Tuning the lattice parameter b of Zn6TeSe3S2 (Pm) by share of Zn replaced by Mg

Calculations with PBEsol in VASP are used to determine the share of Zn replaced by Mg at which Zn6TeSe3S2 (Pm) has a lattice parameter b of 4.10 Å, within 0.02 Å. Because the runs were restricted to 0, 16.7, 50, 83.3 and 100 %, intermediate settings are not considered here.

Starting at 0 %, the calculation returns 3.98 Å.

Because the opening run at the extreme end of the range already produced a value below the target, the search could move in one direction only. At 50 % the result was 4.07 Å.

Since the last step did not go far enough, the setting is moved further in the same direction, to 83.3 %, where the result is 4.15 Å.

The target 4.10 Å falls between the results for 50 % and 83.3 %, which are adjacent settings. Both miss the tolerance. Closest: 50 %, at 4.07 Å. A straight line between the two results crosses the target near 62 %.